To find a crystal with a surface energy of 1.13 J/m² within 0.05 J/m² among 9 films with (001) faces, candidates are calculated one after another with rigid-ion Morse in LAMMPS.

Earlier calculations provide the mean nearest-neighbour distance of all candidates, as summarized below.

| candidate | crystal structure | film | mean nearest-neighbour distance (Å) |
|---|---|---|---|
| Mg2ZnO3(001) | Immm | 4.5 Å | 2.0545 |
| ZrSiO4(001) | I4_1/a | 10.5 Å | 1.7179 |
| BaO(001) | rock salt | 11.2 Å | 2.7506 |
| TiGeO4(001) | P2_1/c | 4.9 Å | 1.8044 |
| Al4GeO8(001) | C2/m | 22.8 Å | 1.7527 |
| Si3GeO8(001) | Immm | 9.2 Å | 1.7437 |
| SiGeO4(001) | P2_1/c | 4.7 Å | 1.6082 |
| Sr2TiO4(001) | I4/mmm | 6.3 Å | 2.1827 |
| MgO(001) | rock salt | 10.5 Å | 2.1158 |

Earlier results for films with (001) faces show that those with a larger mean nearest-neighbour distance mostly have a lower surface energy, and this guides the choice of candidates.

1. The search opens with Sr2TiO4(001), at 0.68 J/m².
2. The next candidate, TiGeO4(001), has a smaller mean nearest-neighbour distance of 1.8044 Å, chosen because the last result was too low. Its result is 1.82 J/m².
3. Joining the last two points by a straight line gives about 2.0334 Å as the mean nearest-neighbour distance for the target. Among those left, Mg2ZnO3(001) at 2.0545 Å is nearest, with a result of 2.03 J/m².
4. The step to Mg2ZnO3(001) led away from the target, against the rule of thumb, so the mean nearest-neighbour distance cannot be the whole story. The search carries on. Since the result exceeds the target, the next choice is MgO(001), whose mean nearest-neighbour distance of 2.1158 Å is larger. It yields 1.11 J/m².

MgO(001) meets the target with 1.11 J/m², after four runs.